For LiGaS2 (P-3m1), we looked for the thickness of a film with (10-10) faces at which the minimum direct gap was 1.461 eV, give or take 0.009 eV. We ran PBEsol in VASP at one setting after another. We could only run calculations at 9.2, 12.2, 15.3 and 18.3 Å, so we limited the search to these settings.

We started at 12.2 Å and got 1.529 eV. We were above the target and did not yet know the direction, so we tested 9.2 Å. The result was 1.611 eV. The value moved in the wrong direction, so the next run was on the other side, at 15.3 Å. It gave 1.463 eV. This was within the tolerance, so the search stopped here.